The search covers 11 crystals that contain ruthenium. For each candidate, VASP 6.6.1 calculates the density of states near the Fermi level with PBE. The target is 0.35 states/eV per atom, with a tolerance of 0.03 states/eV per atom. The crystal structures were relaxed beforehand with PBEsol. The search uses the known mean atomic mass of each candidate, given below.

```json
[
  {"candidate": "NiRuSi4 (P4/mmm)", "mean atomic mass (u)": 45},
  {"candidate": "HgRu2Si (P4/mmm)", "mean atomic mass (u)": 108},
  {"candidate": "BaCaRu2O6 (Pm)", "mean atomic mass (u)": 48},
  {"candidate": "RhRu (R-3m)", "mean atomic mass (u)": 102},
  {"candidate": "FeRuCS (Pmn2_1)", "mean atomic mass (u)": 50},
  {"candidate": "PdRu5SiGe2 (Amm2)", "mean atomic mass (u)": 87},
  {"candidate": "Ru2SiGe (P2_1/m)", "mean atomic mass (u)": 76},
  {"candidate": "BaSrRuO4 (I4mm)", "mean atomic mass (u)": 56},
  {"candidate": "Sr2ZrRuO6 (C2/m)", "mean atomic mass (u)": 46},
  {"candidate": "Ce2AlRuO6 (P4/mmm)", "mean atomic mass (u)": 50},
  {"candidate": "PtRu2 (Immm)", "mean atomic mass (u)": 132}
]
```

Earlier results for crystals that contain ruthenium show that those with a higher mean atomic mass mostly have a higher density of states near the Fermi level. This guides the choice of candidates. The search starts with Ru2SiGe. The result is 0.69 states/eV per atom. This result is too high. The next candidate therefore has a lower mean atomic mass. It is NiRuSi4, with a mean atomic mass of 45 u. Its result is 0.35 states/eV per atom. The sought crystal has been found. No further candidates are checked.